# Worked exercise: screening crystals that contain copper for a given minimum direct gap

Using r2SCAN in the unnamed code, we calculated the minimum direct gap of one candidate at a time, looking among 12 crystals that contain copper for a value of 0.335 eV within 0.080 eV. The calculations started from structures that had been relaxed with PBEsol.

For every candidate, the mean atomic mass had been known beforehand. The table below gave it.

| candidate | structure | mean atomic mass (u) |
|---|---|---|
| CuAgBr2 | R-3m | 83 |
| ScGaCu2Se4 | I-4 | 70 |
| CuAgCl2 | R-3m | 61 |
| GaCu2BiSe4 | I-4 | 90 |
| GaInCu2Se4 | I-4 | 78 |
| Al2CuAgS4 | I-4 | 44 |
| CuAgI2 | R-3m | 106 |
| GaCuC2O6 | R-3 | 25 |
| TiCdCu2S4 | I-42m | 52 |
| Sc2CuAgS4 | I-4 | 49 |
| KY2CuS4 | Cmcm | 51 |
| KCuH2O2 | C2 | 23 |

For crystals that contain copper, earlier results indicated that a higher mean atomic mass mostly went with a smaller minimum direct gap. We used this to choose among the candidates. A first run was made for GaCu2BiSe4, giving 1.282 eV. Being too high, the result led to the choice of CuAgI2, a crystal with a higher mean atomic mass of 106 u, which yielded 0.296 eV. With the value inside the tolerance around the target of 0.335 eV, this crystal was the answer, found after two runs.